### A target elastic constant C11 among crystals that contain hafnium

Here the search runs over 12 crystals that contain hafnium, seeking an elastic constant C11 of 98 GPa within 3 GPa. We compute one candidate at a time, with PBE+D3(BJ) in VASP. Earlier calculations give the following values of formation energy for the candidates.

```
candidate          formation energy (eV/atom)
HfO2 (CdI2 type)                      -3.3590
ZrHfI2N2 (R3m)                        -1.6368
ZrHf3P4I4 (P3m1)                      -0.9184
HfPI (P3m1)                           -0.9083
HfTe2 (P6_3mc)                        -0.8023
Hf2TiSe6 (P-3m1)                      -1.2468
HfTeSe (P3m1)                         -1.0705
Zr2HfSeS5 (P3m1)                      -1.6176
HfMoS4 (P-6m2)                        -1.1658
ZrHf2Se5S (P3m1)                      -1.3920
HfSe2 (CdI2 type)                     -1.3375
Hf4SeS7 (P3m1)                        -1.6504
```

We choose with a rule drawn from earlier results for crystals that contain hafnium: a higher formation energy mostly means a lower elastic constant C11. The first candidate is ZrHf2Se5S, with an elastic constant C11 of 123 GPa. That is too high, so next we take a crystal with a higher formation energy: HfMoS4, whose formation energy is -1.1658 eV/atom. It gives 172 GPa. Here the rule of thumb fails, since HfMoS4 moves the result away from the target. We bear in mind that the formation energy is not all that counts and continue. To bring the value down, we pick HfTe2, whose formation energy of -0.8023 eV/atom is higher. This yields 73 GPa. A linear estimate based on the last two results suggests a formation energy of about -0.8941 eV/atom. We therefore calculate HfPI, whose formation energy of -0.9083 eV/atom is the nearest remaining, and find 101 GPa. With 101 GPa, HfPI meets the target of 98 GPa, after four runs.